## Solution: tuning the lattice parameter c of ScAlO3 (R32) through the pressure

I search for the pressure at which the lattice parameter c of ScAlO3 (R32) comes to 13.5146 Å, accepting a deviation of 0.0100 Å. Each run is a PBEsol calculation in VASP. For the calculations, I am limited to 0, 2, 4 and 8 GPa.

A first run at 4 GPa yields 13.4598 Å.

So far the value is too low. From physics, pressure usually shortens the lattice parameters. I therefore continue with 2 GPa, and the result is 13.5122 Å. This is within the tolerance, so the search ends here after two runs.